### Pressure as a control parameter for the density of NiAs (NiAs type)

The aim was to identify the pressure at which NiAs (NiAs type) has a density of 8.258 g/cm³, within 0.030 g/cm³. To this end, PBEsol calculations were carried out with VASP. Runs can be performed only at the settings 0, 5, 10 and 15 GPa, and no intermediate values are accessible.

At 0 GPa, a value of 7.989 g/cm³ was obtained.

The value obtained so far was too low. Since pressure raises the density, the search moved to 5 GPa, which gave 8.237 g/cm³.

This is within the tolerance, and the search was therefore ended.